**Locating the share of Pd replaced by Pt at which PdSe2 (Pa-3) attains a given bulk modulus**

The aim here is to find the share of Pd replaced by Pt for which PdSe2 (Pa-3) has a bulk modulus of 95 GPa, within 2 GPa, using PBEsol calculations in the unnamed code. Runs are limited to 25, 50, 75 and 100 %, and no intermediate settings are available.

At 50 %, the starting point, the result is 111 GPa. Because this is above the target and one run cannot show the trend, a second run at 100 % is needed. It yields 130 GPa. Drawing a straight line through the two most recent points gives about 8 % for the target. The closest setting we can use is 25 %, and it yields 95 GPa. With this, the target of 95 GPa is met within the tolerance, and the search stops here.